Our task is to find, among 9 crystals of three elements, a crystal with a formation energy of -1.1546 eV/atom, within 0.0700 eV/atom. Each candidate gets its own r2SCAN calculation in VASP. The table below collects the mean nearest-neighbour distance of each candidate, as earlier calculations give it.

| candidate | structure | mean nearest-neighbour distance (Å) |
|---|---|---|
| TiMoN2 | P6_3/mmc | 2.1555 |
| MgZn3O4 | Cmmm | 2.1186 |
| Cu2AuSn | P4/mmm | 2.7795 |
| VPt2Si3 | Pmc2_1 | 2.4300 |
| Mg3Te2Se | Imm2 | 2.6529 |
| HfMoN2 | P3m1 | 2.2237 |
| Zr2NbO6 | P-3m1 | 2.1728 |
| Li7TaO6 | R3 | 1.9109 |
| MgSiN2 | I-42d | 1.8348 |

Among crystals of three elements, a larger mean nearest-neighbour distance mostly goes with a higher formation energy, judging by earlier results. That guides our choice here.

The first candidate is Cu2AuSn, which gives 0.0368 eV/atom. Since we're above the target, we try VPt2Si3, with its smaller mean nearest-neighbour distance of 2.4300 Å. It gives -0.6302 eV/atom. If we draw a straight line through the last two points, the target sits near a mean nearest-neighbour distance of 2.1552 Å. The closest remaining candidate is TiMoN2, at 2.1555 Å, and it gives -1.1527 eV/atom. So this is the crystal we are looking for, and we stop after three runs.